The aim is to find the share of W replaced by Nb that brings the mean nearest-neighbour distance of Ta3W5 (Pmmm) to 2.7807 Å, within 0.0010 Å. We answer this with LDA in VASP. The available settings are limited to 0, 20, 60, 80 and 100 %.

Our starting point is 0 %, with a result of 2.7391 Å.

Because the first run already sits at the end of the available range and its result is too low, the search continues on the one remaining side with 20 %, which yields 2.7465 Å.

We extend the step to 60 %, since the last change is in the right direction but insufficient. The result is 2.7807 Å.

The search therefore ends after three runs, since the result falls within the tolerance.

The next table records the complete sequence of runs described in this section, in the order in which we made them.

```
share replaced (%)  mean nearest-neighbour distance (Å)
0                                                2.7391
20                                               2.7465
60                                               2.7807
```